The target is a lattice parameter c of 5.0322 Å ± 0.0080 Å for ScTaO4 (Cmc2_1). The pressure is varied and each setting is evaluated with PBEsol in GPAW 26.7.0. Calculations are available only at the following settings: 0, 3, 6 and 12 GPa.

The first setting, 0 GPa, yields 5.1941 Å. It is known that pressure usually shortens the lattice parameters. As the value so far is too high, the search moves to 3 GPa, which gives 5.1548 Å. A linear fit to the two most recent results places the target near 12.4 GPa. At 12 GPa, the nearest setting available, the result is 5.0312 Å. As this is within tolerance of the target value, no further runs are needed.

The table below lists every run in the sequence in which it was carried out.

| pressure (GPa) | c (Å) |
|---|---|
| 0 | 5.1941 |
| 3 | 5.1548 |
| 12 | 5.0312 |